Using SIESTA with PBE, we search for the biaxial strain in the (001) plane that brings the in-plane stress of ScRu (CsCl type) to 3.81 GPa within 0.40 GPa. The accessible settings are restricted to -1.5, -0.75, +0.75 and +1.5 %.

A first calculation at -0.75 % returns -2.04 GPa. +1.5 % is chosen next because the value is too low and more stretching needs more tensile stress. This run gives 3.84 GPa. This value falls inside the tolerance, which concludes the search. By interpolation, the setting for exactly 3.81 GPa is about +1.489 %.